Adjusting biaxial strain in the (111) plane to obtain a given minimum direct gap for BP (zinc blende)

The question is at which biaxial strain in the (111) plane the minimum direct gap of BP (zinc blende) reaches 2.66 eV, within 0.07 eV. I answer it with WC calculations in FLEUR. All structures used here had first been relaxed with PBEsol. The protocol allows runs at -4.5, -3, -1.5 and 0 % and at no other settings.

My first calculation is at -3 %, with a result of 2.87 eV. With the value above the target and only one run done, I probe at -4.5 %. The result is 2.53 eV. Between -4.5 % and -3 % there is no further setting to try, and the target of 2.66 eV falls between their results. Neither is within the tolerance. Closest: -4.5 %, giving 2.53 eV. Linear estimate for the target: about -3.9 %.